**The band gap of crystals of space group C2/m and the search for a set value**

We have 13 crystals of space group C2/m. We want one whose band gap is 6.0 eV, give or take 0.2 eV. The band gap comes from G0W0@PBEsol calculations in VASP, one crystal after another. The crystal structures were relaxed beforehand with PBEsol. The table below gives the mean atomic mass of all candidates. These values are known beforehand.

| candidate | mean atomic mass (u) |
|---|---|
| Li4BrCl3 | 26.75 |
| Si3GeO8 | 23.74 |
| YScAl2N4 | 30.48 |
| In2Si2O7 | 36.16 |
| Mg2As2O7 | 28.22 |
| Cs2PdPt2S4 | 98.96 |
| Li2YBiS4 | 55.00 |
| Si2Ge | 42.93 |
| Rb2TeSe4 | 87.77 |
| SiGe2 | 57.78 |
| V2CdO6 | 34.48 |
| Ta2ZnO6 | 58.14 |
| Li2LaBiS4 | 61.25 |

We use a trend from earlier results. In crystals of space group C2/m, the band gap is mostly smaller when the mean atomic mass is higher. We start with Si2Ge. The result is 1.0 eV. This is too low. So the next crystal should have a lower mean atomic mass. We take Si3GeO8, with mean atomic mass 23.74 u. It gives 6.6 eV. A straight line through the last two results reaches the target at a mean atomic mass near 25.80 u. The closest candidate still left is Li4BrCl3 (26.75 u), which gives 8.0 eV. For Li4BrCl3, the value moved the wrong way. The mean atomic mass alone does not decide the result. We continue. Since the result is too high, we choose a crystal with a higher mean atomic mass. This is In2Si2O7, at 36.16 u. Its result is 5.0 eV. From a straight line through the two most recent points, a mean atomic mass of about 33.02 u is expected to meet the target. Among those left, V2CdO6 (34.48 u) is nearest, and its result is 3.8 eV. The result for V2CdO6 moved away from the target. This goes against the rule of thumb. So mean atomic mass is not all that counts. The search goes on. Since the result is too low, we choose a crystal with a lower mean atomic mass. This is Mg2As2O7, at 28.22 u. Its result is 5.9 eV. This is the crystal we wanted. It took six runs.